Among 9 crystals that contain magnesium, I looked for one with an effective hole mass of 0.59 mₑ (within 0.06 mₑ), calculating the candidates one after another with TPSS in VASP 6.6.1. For each candidate, the minimum direct gap is known from previous calculations and is shown below.

| candidate | structure | minimum direct gap (eV) |
|---|---|---|
| KYMgN2 | P-4m2 | 1.62 |
| Mg2HgSeS2 | P3m1 | 0.79 |
| BaMg2Bi2 | P-3m1 | 0.66 |
| CaMg2Bi2 | P-3m1 | 0.62 |
| MgSiAs2 | Pna2_1 | 1.71 |
| MgSnAsP | I2_12_12_1 | 1.00 |
| Mg4HfN4 | P-43m | 2.67 |
| Mg4Ta2S9 | P-3c1 | 1.16 |
| Mg2AlAgSe4 | I-42m | 2.01 |

Among crystals that contain magnesium, earlier results indicate that a larger minimum direct gap usually goes with a larger effective hole mass. That trend is used to guide the search.

BaMg2Bi2 was calculated first and gives an effective hole mass of 0.13 mₑ. The result is too low, so a crystal whose minimum direct gap is larger comes next. That is Mg4Ta2S9 (1.16 eV), which gives 0.58 mₑ. This is the crystal we were looking for, so the search stops here.